Goal: a volume per atom of 15.89 Å³ (within 0.01 Å³) for Al4CuRu (P2_1/m), to be reached by adjusting the strain along [001] under uniaxial stress. All runs used PBEsol in VASP. Runs were possible only at -3, -1.5, 0, +1.5 and +3 %.

Started at 0 %. Result: 15.99 Å³. The value so far was too high. Since stretching a crystal usually gives it more volume, the next run used −3 %, on the side this pointed to, and gave 15.86 Å³. The results at −3 % and 0 % lay on either side of the target. A run at −1.5 %, between the two, gave 15.91 Å³. The search ended without a match. The target, 15.89 Å³, lay between the results for −3 % and −1.5 %, two neighbouring settings, yet both missed it by more than the tolerance. −1.5 % came closest at 15.91 Å³. Linear interpolation put the target at roughly −2.1 %.